Target: minimum direct gap of TlBiS2 (R-3m) equal to 0.840 eV, tolerance 0.005 eV. Variable: biaxial strain in the (0001) plane. Method: HSE06@PBE. Program: GPAW 26.7.0. The geometries are those obtained from an earlier relaxation with PBE. Runs are available only at the following settings: -0.75, 0, +0.75 and +1.5 %.

First run: setting +0.75 %, result 0.872 eV. Since the value exceeds the target and a single point gives no slope, a run at 0 % follows. Result: 0.905 eV.

A straight line through the last two runs reaches the target at about +1.48 %. The nearest available setting is +1.5 %, which gives 0.840 eV. This value lies within the tolerance around the target of 0.840 eV, so the search stops here.